We seek the biaxial strain in the (001) plane at which MoSiC (I4mm) attains a volume per atom of 12.522 Å³, within 0.030 Å³, using PET-MAD-S 1.6 calculations in UPET. Calculations are, however, available only at 0, +1, +2 and +3 %, so the answer must be drawn from these settings alone.

At 0 %, the calculation yields 12.375 Å³. +2 % is the setting taken next. The reasoning is straightforward: the value is at present too low, and stretching a crystal usually gives it more volume. At +2 % the calculation gives 12.703 Å³. A linear estimate from the last two points places the target near +0.9 %, so the next run is at +1 %, the closest setting available. It gives 12.542 Å³. The target of 12.522 Å³ is thereby met to within the tolerance, and the search stops here.

The runs described above are listed in the table below, in the order in which they were carried out.

```
strain (%)  volume per atom (Å³)
0                         12.375
2                         12.703
1                         12.542
```